Tuning the density of TiRu2W (P4/mmm) through the biaxial strain in the (001) plane

Using VASP 6.6.1 and r2SCAN, we look for the biaxial strain in the (001) plane at which the calculated density of TiRu2W (P4/mmm) equals 12.51 g/cm³, allowing a deviation of 0.02 g/cm³. The set of possible settings is fixed: runs can be made at -4.5, -3, -1.5 and 0 %, but not at any other value.

Our first run is at 0 %, and it comes out at 12.34 g/cm³. Since the value is too low and stretching a crystal usually lowers its density, there is no need to test settings on the other side. The next run, at -3 %, produces 12.65 g/cm³. The linear estimate based on the last two runs is about -1.6 %. Since -1.5 % is the nearest setting we have, we run there and find 12.50 g/cm³. This meets the target of 12.51 g/cm³ within the tolerance, and the search is complete.